**TaCo5IrMo (Amm2): density against biaxial strain in the (001) plane**

Task: find the biaxial strain in the (001) plane at which TaCo5IrMo (Amm2) has a density of 12.49 g/cm³, within 0.02 g/cm³. The runs use PBE in VASP 6.6.1. The available settings are 0, +1, +2 and +3 %, and no others.

The first run is at 0 %. It gives 12.80 g/cm³. The result is too high. Recall that stretching a crystal usually lowers its density. We therefore try +1 % and get 12.64 g/cm³. The last two runs give a straight line. It reaches the target at about +1.9 %. We run at +2 %, the nearest setting, and get 12.48 g/cm³. This is within the tolerance. The search ends.